Using GPAW 26.7.0 with PBE, several runs were made to find the thickness of a film with (001) faces at which HfC (rock salt) has a surface energy of 1.748 J/m², allowing a difference of 0.006 J/m². It should be kept in mind that runs are possible only at 4.7, 7, 9.3 and 11.6 Å.

The first run, at 7 Å, gives 1.760 J/m².

Because the result is too high and the direction is not yet known, a second run is made at 9.3 Å. This gives 1.746 J/m². This value is within the tolerance, so 9.3 Å is the answer, with 1.746 J/m². In total, two runs were needed.